At which biaxial strain in the (001) plane does the minimum optical phonon frequency of TiZn (CsCl type) reach 229.0 cm⁻¹, within 0.4 cm⁻¹? Calculations with PBEsol in GPAW should answer this. Keep in mind that runs are restricted to -1.6, -0.8, +0.8 and +1.6 %.

A first run at −1.6 % comes out at 237.7 cm⁻¹. We started at the end of the range, and the result came out too high. That leaves settings on one side only. Next is −0.8 %, which gives 236.5 cm⁻¹. The last step helped but fell short, so we go on to +1.6 %, which gives 229.0 cm⁻¹. This meets the target, and we stop.

For reference, the full set of runs in the order they were done:

| strain (%) | min. optical phonon at Γ (cm⁻¹) |
|---|---|
| −1.6 | 237.7 |
| −0.8 | 236.5 |
| 1.6 | 229.0 |